This part of the report searches 13 crystals that contain phosphorus for one with a minimum direct gap of 5.37 eV, within 0.06 eV, and the minimum direct gap of each candidate is calculated in turn with r2SCAN in VASP. The table below gives the formation energy for each candidate, taken from earlier calculations.

```
candidate   structure  formation energy (eV/atom)
BaCdPF         P4/nmm                     −2.0517
In8As5P3           P2                     −0.3819
K4CdP2           R-3m                     −0.4661
AlGaAsP          P3m1                     −0.5824
RbCdP          P4/nmm                     −0.4503
YCd2PC           P4mm                     −0.1085
Al5GaAs2P4         Cm                     −0.6622
In3AsP2          Imm2                     −0.3749
GaP          wurtzite                     −0.5111
Ga4InSb4P         I-4                     −0.2545
BaSrHgP2       Cmc2_1                     −1.0155
Li6AsPO8          P23                     −2.2691
Y2ZnP2Br2         R3m                     −1.3636
```

Previous results for crystals that contain phosphorus reveal a tendency for a higher formation energy to accompany a smaller minimum direct gap, and the candidates were chosen with this in mind.

Starting with Al5GaAs2P4, the minimum direct gap comes out as 1.93 eV. As this is too low, a crystal with a lower formation energy was needed, so Li6AsPO8 (formation energy of −2.2691 eV/atom) came next and gave 5.39 eV. That is within the tolerance, which identifies this crystal as the one being searched for.